Which biaxial strain in the (010) plane gives the target minimum direct gap for AlGa3As3P (Cm)

To find out which biaxial strain in the (010) plane brought the minimum direct gap of AlGa3As3P (Cm) to 0.910 eV (within 0.020 eV), I did a series of calculations in SIESTA with PBEsol+D3. The geometries came from an earlier relaxation with r2SCAN. I was limited to runs at 0, +0.8, +1.6 and +2.4 %, so no intermediate settings were tried.

I started at 0 %, which gave 1.040 eV.

The result from the first run, made at an end setting, was too high. Because no setting existed past that end, the search could only continue in one direction, and +1.6 % gave 0.783 eV.

From a linear estimate based on the last two runs, the target lay at about +0.81 %. I used +0.8 %, the nearest setting available, and got 0.918 eV.

With that run inside the tolerance, the search was complete after three runs.

The runs described above, in the order they were made, were as follows:

| strain (%) | minimum direct gap (eV) |
|---|---|
| 0 | 1.040 |
| 1.6 | 0.783 |
| 0.8 | 0.918 |